At which pressure does the band gap of GaS (R-3m) reach 2.43 eV, within 0.03 eV? r2SCANh calculations in VASP answer this. Structures come from a prior relaxation with HSE06+D3. The accessible settings are limited to 0, 1, 2 and 4 GPa.

A first calculation at 0 GPa returns 2.64 eV. Starting from an end of the range gave a value that was too high. All remaining settings lie on one side, and 1 GPa is next. The result is 2.43 eV. That result meets the target of 2.43 eV within the tolerance. The search stops after two runs.